Among 11 crystals of space group Pm that contain molybdenum, one with a maximum zone-centre phonon frequency without LO shift of 186.65 cm⁻¹ within 10.00 cm⁻¹ is sought. SevenNet-l3i5 calculations in SevenNet treat one candidate at a time. Known values of mean atomic mass for all candidates:

```
candidate   mean atomic mass (u)
Ti3MoSi4                   43.99
Hf2TiMoSi4                 76.64
NbCo3Ru3Mo                 83.61
TaCo3Ru3Mo                 94.61
NbPt4W6Mo                 172.68
TiCo3Ru3Mo                 77.98
HfTiMo2Si8                 53.58
Ti4W3MoSi8                 66.48
TiNiMo2Ge8                 73.29
Cu2Ir2W3Mo                144.88
Co3Ru3WMo                  94.97
```

Earlier results for crystals of space group Pm that contain molybdenum show that those with a higher mean atomic mass mostly have a lower maximum zone-centre phonon frequency without LO shift. This trend guides the choice of candidates, and it applies only to crystals of space group Pm that contain molybdenum.

1. First candidate: Ti4W3MoSi8, giving 461.82 cm⁻¹.
2. The next candidate, NbPt4W6Mo, has a higher mean atomic mass of 172.68 u and gives 186.90 cm⁻¹.

The search stops here, since this crystal meets the target. Total: two runs.